At which biaxial strain in the (001) plane does the density of Cr2WSi6 (C222) come to 6.82 g/cm³, within 0.01 g/cm³? To answer this, MACE-MPA-0+D3(BJ) calculations are run in MACE at several settings. No run can be made at settings other than -1, 0, +1 and +2 %.

The starting point is 0 %, and the result there is 6.90 g/cm³. The next setting follows from the fact that stretching a crystal usually lowers its density. Since the value so far is too high, the run is made at +1 %, and the result is 6.81 g/cm³. This result is within the tolerance, so the search ends here.